## Formation energy of crystals that contain aluminium: locating a target value

Among 12 crystals that contain aluminium, we look for one with a formation energy of -0.42 eV/atom, to within 0.04 eV/atom. Candidates are calculated one after another with r2SCAN in the unnamed code.

Earlier calculations give the mean nearest-neighbour distance for each candidate, as listed below.

```
candidate,structure,mean nearest-neighbour distance (Å)
ScAlInN3,P-3m1,2.177
Al2Cu2SeS3,C2,2.290
AlN,NiAs type,2.035
ScZnAlO4,Imma,1.956
Al2InBiAs2,P3m1,2.569
Th2AlH4,I4/mcm,2.213
Al3AgAsPTe2,I2_12_12_1,2.515
Ca2AlAgTe4,I-42m,2.769
AlAgRhRu,F-43m,2.656
Al5As4P,Cm,2.425
AlIn3As4,P-43m,2.540
Al6Sb2As3P,P3m1,2.628
```

In earlier results for crystals that contain aluminium, the mean nearest-neighbour distance and the formation energy mostly rise together: a larger mean nearest-neighbour distance, a higher formation energy. This trend guides the search among the candidates.

The first candidate is Al6Sb2As3P. Its formation energy comes out at -0.18 eV/atom. Since the value exceeds the target, we move to a smaller mean nearest-neighbour distance and take AlIn3As4, whose mean nearest-neighbour distance is 2.540 Å. The result is -0.44 eV/atom. The result is within the tolerance, so this is the crystal that was looked for.